For CdF2 (fluorite), the thickness of a film with (111) faces was varied to bring the electron affinity to 5.08 eV, within 0.01 eV. Each run was a PBE calculation in the unnamed plane-wave code. Because runs were possible at 6.3, 9.5, 12.7 and 15.8 Å only, the search was restricted to this set of settings.

At 12.7 Å, the first calculation gave 5.20 eV.

The value was above the target. Since one run could not show the direction, a second run was made at 6.3 Å, which gave 5.09 eV.

The result was within the tolerance, and the search ended here after two runs.